# The mean nearest-neighbour distance of EuAgSb (P6_3/mmc) as a function of biaxial strain in the (0001) plane

The question is at which biaxial strain in the (0001) plane the mean nearest-neighbour distance of EuAgSb (P6_3/mmc) reaches 2.9348 Å, within 0.0040 Å. Calculations with PBEsol in VASP 6.6.1 answer it. Calculations are available only at 0, +1.2, +2.4 and +3.6 %, so the answer must be chosen from these settings.

In the first run, at +3.6 %, the value obtained is 3.0081 Å. It is known that stretching a crystal usually moves its atoms apart. The present value is too high, so the search moves to +1.2 % and obtains 2.9577 Å. From a linear estimate based on the last two runs, the target should lie near +0.1 %. The run at 0 %, the nearest available setting, gives 2.9329 Å. The result is within the tolerance, which ends the search after three runs.